In this example we search 11 crystals of space group Imm2 for a volume per atom of 27.56 Å³, allowing 0.70 Å³, and we calculate the volume per atom of one candidate at a time with r2SCAN in the unnamed plane-wave code.

We already know the mean atomic mass of all the candidates, and it is given in the following table.

\begin{tabular}{lr}
\hline
candidate & mean atomic mass (u) \\
\hline
Zn2CdSe3 & 80.01 \\
Si5Ge7Sn2 & 63.30 \\
Ge5C & 62.53 \\
La2Al2InSb & 94.73 \\
Mg5Hg2Te6Se & 97.66 \\
Zn5TeSe2S2 & 67.66 \\
MgCdHgTe3 & 120.02 \\
In3As2P & 87.55 \\
AlCuAg & 66.13 \\
K4ZrCO6 & 29.64 \\
Y2Sc2Ga2InN7 & 44.29 \\
\hline
\end{tabular}

Within crystals of space group Imm2, earlier results show that a larger volume per atom is mostly found together with a higher mean atomic mass, and we let this guide the choice. We start with Si5Ge7Sn2, whose volume per atom comes out as 23.22 Å³. Since the value is too low, the search turns to a higher mean atomic mass, choosing Zn2CdSe3 (80.01 u). It gives 24.60 Å³. By a linear estimate from the last two results, the target should lie at a mean atomic mass of about 115.85 u. The candidate left that comes nearest is MgCdHgTe3, with 120.02 u, and its result is 34.83 Å³. The straight line through the two most recent results reaches the target at a mean atomic mass of about 91.59 u. Choosing the nearest remaining crystal, La2Al2InSb with 94.73 u, we find 27.17 Å³. With this result inside the tolerance, we have found the crystal we were looking for.